### Biaxial strain in the (001) plane needed for a chosen volume per atom in W2MoSi4Ge2 (C2)

For W2MoSi4Ge2 (C2), I need the biaxial strain in the (001) plane that brings the volume per atom to 14.004 Å³, within 0.030 Å³. The runs use PBE in GPAW 26.7.0. I have no settings other than -3.6, -2.4, -1.2 and 0 % to work with.

The first run, at -3.6 %, gives 13.561 Å³. The value so far is too low. Since stretching a crystal usually gives it more volume, I moved to -1.2 %, which gave 13.988 Å³. Done. -1.2 % gives 13.988 Å³, close enough to 14.004 Å³.